### Tuning the lattice parameter a of InSe (rock salt) by share of Se replaced by S

Exercise: at which share of Se replaced by S does the lattice parameter a of InSe (rock salt) reach 5.6990 Å, within 0.0100 Å? Calculations with r2SCAN in the unnamed plane-wave code answer this. Only the settings 0, 25, 50, 75 and 100 % can be used for runs.

Start at 25 %: the result is 5.8154 Å. This is too high, and one run cannot show which way to go, so a second run is made at 0 %. It gives 5.8692 Å.

A linear estimate gives about 79 %. The nearest setting that can be run is 75 %. It gives 5.7013 Å. This matches 5.6990 Å within the tolerance, which ends the search.